Finding the pressure that gives CdS (wurtzite) a chosen density

We want the pressure at which CdS (wurtzite) has a density of 6.37 g/cm³, with a tolerance of 0.08 g/cm³. Each run is an LDA calculation in the unnamed plane-wave code. Only the following settings can be used in a run: -2, -1, 0, 0.9, 2.1, 4.5, 9, 15, 22.5 and 30 GPa.

We start at 0 GPa. The result is 5.03 g/cm³. The next run uses 4.5 GPa and gives 5.33 g/cm³. This choice follows from two facts: the value so far is too low, and pressure raises the density. The linear estimate from the last two runs is about 20.10 GPa. At 22.5 GPa, the nearest available setting, the result is 6.21 g/cm³. Continuing in the same direction, we run at 30 GPa. The result is 6.59 g/cm³. The target of 6.37 g/cm³ lies between the results of 22.5 GPa and 30 GPa. These two settings are neighbours, so there is nothing left to try between them, and neither result is within the tolerance. The closer result belongs to 22.5 GPa, at 6.21 g/cm³. By linear interpolation, the target would be reached at about 25.66 GPa.